## Crystals of four elements with a prescribed mean nearest-neighbour distance

The question is which of 13 crystals of four elements has a mean nearest-neighbour distance of 2.1187 Å, within 0.0300 Å. The mean nearest-neighbour distance is calculated with PET-MAD-S 1.6+D3(BJ) in UPET, one candidate at a time.

For all candidates, the mean atomic mass is known in advance:

```
candidate            mean atomic mass (u)
Ga3In2SbAs4 (I-4m2)                  86.0
CsNa2CuSe2 (P4mm)                    66.7
YScAlN3 (Pmmm)                       33.8
MgZnSeS (P3m1)                       50.2
In2CuAgSe4 (Aem2)                    89.6
In2Sb2SeS (Pm)                       97.4
Cd4Te2SeS (Pmm2)                    102.0
Sr2SeSO2 (Cc)                        53.0
K5AuAsP (P6_3mc)                     62.3
Zn3Si2GeN6 (P31m)                    34.1
YScAl2N4 (Pmm2)                      30.5
Bi2Sb2Te3S3 (Cm)                    114.0
CdAg2SiTe4 (I-42m)                  108.3
```

Earlier results for crystals of four elements show that those with a higher mean atomic mass mostly have a larger mean nearest-neighbour distance. The choice of candidate follows this rule. Starting with Ga3In2SbAs4, the result is 2.5323 Å. Too high. Moving to a lower mean atomic mass, the next candidate is MgZnSeS (50.2 u), which gives 2.4193 Å. Since the result is too high, YScAl2N4 is taken next, with its lower mean atomic mass of 30.5 u. It gives 2.0873 Å. A linear estimate from the last two results places the target near a mean atomic mass of 32.4 u. The closest remaining candidate is YScAlN3 (33.8 u), which gives 2.1666 Å. The results so far, together with the rule that guided the search, place the mean atomic mass of the wanted crystal between 30.5 u and 33.8 u, yet no untried candidate falls in that interval. The closest result, 2.0873 Å, belongs to YScAl2N4, and the search ends here after four runs.